Goal: find the thickness of a hydrogen-capped film with (110) faces at which SiC (zinc blende) has an ionisation energy of 5.102 eV (±0.007 eV). All runs used PBEsol in VASP. Runs are only available at 4.6, 6.2, 7.7 and 9.2 Å.

First run at 4.6 Å, result 5.230 eV. The value from the first run, at the edge of the available settings, is too high. That leaves one direction only, and 7.7 Å gives 5.107 eV. That is close enough, so the search stops after two runs.